Target: an ionisation energy of 7.00 eV for BaCl2 (Pnma), within 0.06 eV. Calculations with PBEsol+D3 in PySCF search over thickness of a film with (001) faces. The geometries come from an earlier relaxation with r2SCAN. Only the settings 4.7, 9.4, 14 and 18.7 Å are available for runs.

The first run, at 4.7 Å, gives 7.97 eV. The first run used the extreme setting and gave a value that is too high, so only settings on one side remain. The next is 14 Å, which gives 6.80 eV. One side of the target is at 4.7 Å, the other at 14 Å. The run at 9.4 Å, between them, gives 7.02 eV. This is within tolerance of the target, 7.00 eV, and the search ends after three runs.